Using Quantum ESPRESSO with PBEsol, a series of runs is made to locate the pressure at which the longitudinal speed of sound of BeTe (zinc blende) matches 4.98 km/s to within 0.02 km/s. Only the settings 0, 2, 4 and 6 GPa are available for these runs.

At 0 GPa, the starting point, the result is 4.75 km/s. The first run was made at one end of the range of settings, and its value came out too low. Only settings on one side of it therefore remain, so 4 GPa was run next, giving 4.99 km/s. That lies within tolerance of the target of 4.98 km/s, and the search stops after two runs. Interpolation between the results puts the setting for exactly 4.98 km/s at approximately 3.83 GPa.